This part looks for the strain along [0001] under uniaxial stress that gives MgZn3O4 (P3m1) a volume per atom of 11.990 Å³, within 0.010 Å³. All runs use PBEsol in VASP. The workflow supports runs at 0, +1.5, +3 and +4.5 % and at no other settings.

The first run, at +1.5 %, gives 11.924 Å³. So far the result is too low. We know that stretching a crystal usually gives it more volume, and that points the search toward +4.5 %. The run with +4.5 % gave 12.059 Å³. Following a straight line through the last two runs, the target falls at about +3.0 %. So the next run is at +3 %, the nearest available setting, giving 11.990 Å³. That is inside the tolerance for a target of 11.990 Å³, so we stop after three runs.